We look for a crystal with a Young's modulus of 56.48 GPa, within 10.00 GPa, among 12 crystals of three elements, calculating one candidate after another with PET-OMAD-S in UPET 0.3.1.

For each candidate, the volume per atom has already been calculated. Those values are as follows.

```
candidate  structure  volume per atom (Å³)
LiNbO3        P4/mbm                11.243
Zr4AsN3        Pm-3m                14.039
In2PbP2         Cmcm                23.973
HfTaSi4         F222                15.003
Mg3VN3          Cmcm                11.754
Pt6SiGe2         P-6                14.918
AlGa3P4        P-4m2                20.200
TaNb2B6         R-3m                 9.082
Nb2PbO6        P-31m                14.272
Ta2AlB6         R-3m                 8.896
SrHCl       P6_3/mmc                19.187
KZnAs       P6_3/mmc                25.802
```

Looking at earlier results for crystals of three elements, a larger volume per atom generally comes with a lower Young's modulus. This trend, limited to crystals of three elements, shapes the search.

The search opens with TaNb2B6, and the result is 450.53 GPa.

That is too high, so the next candidate should have a larger volume per atom: KZnAs, with 25.802 Å³. It gives 57.03 GPa.

This crystal is the one the search set out to find.